**Identification of a crystal with the required band gap among crystals of space group P-4m2**

Which of 12 crystals of space group P-4m2 has a band gap of 2.00 eV, within 0.08 eV? Candidates are calculated one after another with PBEsol in FLEUR. All structures had been relaxed with LDA before the values were calculated.

The following table gives the mean atomic mass of each candidate, known in advance.

\begin{tabular}{lr}
\hline
candidate & mean atomic mass (u) \\
\hline
LuNbO4 & 55 \\
Li2Zn2AsP & 42 \\
LaNbO4 & 49 \\
YNbO4 & 41 \\
MnZnTe2 & 94 \\
LaTaO4 & 64 \\
MgZnO2 & 30 \\
ZnCdTe2 & 108 \\
GaInP2 & 62 \\
GaInAs2 & 84 \\
YTaO4 & 56 \\
In2BiSb & 140 \\
\hline
\end{tabular}

The choice is guided by a trend seen in earlier results for crystals of space group P-4m2: as the mean atomic mass rises, the band gap mostly falls.

For YNbO4, the first candidate, the band gap comes out as 1.65 eV. The result is too low. MgZnO2, whose mean atomic mass is lower at 30 u, follows and gives 2.00 eV. This matches 2.00 eV within the tolerance, so the search is concluded with this crystal.